We look for the thickness of a film with (10-10) faces at which InP (wurtzite) has an ionisation energy of 5.13 eV, within 0.01 eV, using PBEsol calculations in GPAW. The geometries come from an earlier relaxation with PBE. Calculations are available only at the following settings: 3.6, 7.3, 10.9 and 14.6 Å.

The search begins at 10.9 Å, with a result of 5.16 eV. The result exceeds the target. A second run at 14.6 Å, needed to find the direction, yields 5.13 eV. The result is close enough to the target of 5.13 eV, and the search stops here.